## Finding the strain along [0001] under uniaxial stress that gives ZrHf3C4 (R-3m) a chosen volume per atom

For ZrHf3C4 (R-3m), the volume per atom should reach 12.649 Å³, within 0.010 Å³. The strain along [0001] under uniaxial stress needed is found with PBE in VASP 6.6.1. The choice is limited to -2.25, -1.5, -0.75 and 0 %, since runs are possible only there.

At 0 %, the first run gives 12.673 Å³.

-0.75 % comes next and gives 12.619 Å³. It was chosen because the value so far is too high and stretching a crystal usually gives it more volume.

The neighbouring settings -0.75 % and 0 % bracket the target of 12.649 Å³, but neither result lies within the tolerance. The closest is 0 %, with 12.673 Å³. A straight line between the two results reaches the target at about -0.33 %.